This search seeks the shear strain between [0001] and [1-100] for which Si7SnC8 (R3m) has a minimum direct gap of 2.480 eV, with a tolerance of 0.010 eV. Each run is a GFN1-xTB calculation performed in tblite. Structural relaxation was carried out beforehand with a different method, PBEsol. Within this study, a crystal can be evaluated at 0, +1.2, +2.4 and +3.6 % only.

The first run, at 0 %, gives 2.609 eV. The first run used the extreme setting, and the value it gave is too high. Only settings on one side of the range remain, so +1.2 % is tried next. It gives 2.545 eV. A linear estimate from the two latest runs gives approximately +2.4 %. The nearest available setting is +2.4 %, where the result is 2.475 eV. This agrees with the target of 2.480 eV within the tolerance, and the search ends after three runs.